This section searches 8 crystals of 5 elements for a formation energy of -2.74 eV/atom, with a tolerance of 0.08 eV/atom. Each candidate is calculated in turn with PBE using GPAW. The following table reports the volume per atom of each candidate from earlier calculations.

```
candidate      structure  volume per atom (Å³)
AlGaIn2Sb2As2         Pm                29.645
TaGePbBiO6         F-43m                15.600
SrLaTaZnO6         F-43m                13.141
Sr2Bi2BrClO4        Amm2                21.528
ScInSiGeO7            P1                12.650
NaLi2HfCuSe4       P-42m                26.728
Al3In3Sb2AsP3       P31m                26.766
Y3ZnTlAs3P           R3m                31.992
```

For crystals of 5 elements, earlier results indicate that the volume per atom and the formation energy mostly rise together: a larger volume per atom tends to accompany a higher formation energy. The choice of candidates follows this.

Starting with NaLi2HfCuSe4, the formation energy is found to be -1.06 eV/atom.

The result lies above the target. The search therefore moves to SrLaTaZnO6, whose volume per atom is smaller at 13.141 Å³, and obtains -2.71 eV/atom.

This crystal matches the target -2.74 eV/atom, so the search stops here after two runs.